The question was at which share of Se replaced by Te the lattice parameter c of In2Cu2Se3S (C2) reached 6.13 Å, within 0.02 Å. It was answered with PBE calculations in VASP. Runs were available for 0, 33.3, 66.7 and 100 %, and only for these.

A first run was made at 33.3 %. It gave 5.90 Å. Since the result was too low and a single run gave no direction, a second run followed at 100 %. The result was 6.13 Å. The result lay within the tolerance of the target, so no further runs were made.